Among 11 crystals that contain hafnium, we seek one with a minimum direct gap of 3.6 eV, allowing a deviation of 0.1 eV. Each candidate is calculated separately with PBE, using CP2K 2026.2.

Earlier calculations supply the mean nearest-neighbour distance of the candidates, and the table below gathers these values.

```
candidate          structure  mean nearest-neighbour distance (Å)
Ba3ZrHf2O9             P-3m1                               2.2737
Zr2HfGeO8                I-4                               1.9546
BaHfS3                  P3m1                               2.6781
Zr3HfO8                 Immm                               2.1007
Sr2ZrHfO6               C2/m                               2.1783
HfTiO4                Pmn2_1                               1.8977
KLaHf2O6               Fm-3m                               2.2245
ZrHf2TiS8              I-42m                               2.4422
KHf2BiO6               Fm-3m                               2.2259
SrHfSe3     cubic perovskite                               2.8259
HfTi3O8                 Cmmm                               1.9748
```

Since earlier results for crystals that contain hafnium show that those with a larger mean nearest-neighbour distance mostly have a smaller minimum direct gap, the mean nearest-neighbour distance served as a guide in choosing the next candidate. A first calculation, for KLaHf2O6, returns 3.0 eV. That result is too low, so the next candidate is a crystal with a smaller mean nearest-neighbour distance: Zr3HfO8, whose mean nearest-neighbour distance is 2.1007 Å. It gives 3.6 eV. That result matches the target of 3.6 eV, so this crystal is the one that was sought.